This search looked for a crystal among 11 crystals that contain nickel whose Young's modulus came to 161 GPa within 2 GPa, calculating each candidate in turn with EAM in LAMMPS 22 Jul 2025.

Earlier calculations had already given the mean nearest-neighbour distance of every candidate. These values were as follows.

```
candidate     structure  mean nearest-neighbour distance (Å)
Ni6Pt              R-3m                                2.487
Ni3Pd            I4/mmm                                2.571
FeCoNi4Pt3           Cm                                2.524
Co2NiCu             R3m                                2.500
NiCu2Pt              Cm                                2.522
Fe2NiPt            Cmmm                                2.545
CoNi2Pt            P4mm                                2.495
Ti2TaAl11Ni2       P4mm                                2.776
Fe2CoNi2           R-3m                                2.505
Fe2CoNi3Pd2        C2/m                                2.588
CoNi12PdPt2        Fmm2                                2.487
```

Earlier results for crystals that contain nickel had shown that those with a larger mean nearest-neighbour distance mostly had a lower Young's modulus. This guided the choice of candidates.

First, Ti2TaAl11Ni2 was calculated, giving 75 GPa. The result fell short of the target, and Fe2NiPt, whose mean nearest-neighbour distance was 2.545 Å, was chosen for its smaller mean nearest-neighbour distance. It gave 135 GPa. The value lay below the target. Ni6Pt, with a smaller mean nearest-neighbour distance of 2.487 Å, was calculated next and gave 190 GPa. A linear estimate through the last two results suggested a mean nearest-neighbour distance near 2.518 Å. The nearest remaining candidate, NiCu2Pt at 2.522 Å, yielded 162 GPa. This crystal was the one sought, and no further candidates were examined.